We sought the strain along [0001] under uniaxial stress at which Si5SnC6 (P3m1) had a density of 3.97 g/cm³, within 0.01 g/cm³, and answered the question with GFN1-xTB in tblite. Only the settings -2, -1, 0, +1 and +2 % were open to calculation.

The search began at 0 %, where the value came out at 3.95 g/cm³.

So far the result had been too low. It is known that stretching a crystal usually lowers its density. The search therefore moved to -1 %, and this gave 3.98 g/cm³.

It fell within the tolerance, so the search stopped at this point.

An interpolation between the runs placed a value of exactly 3.97 g/cm³ at about -0.67 %.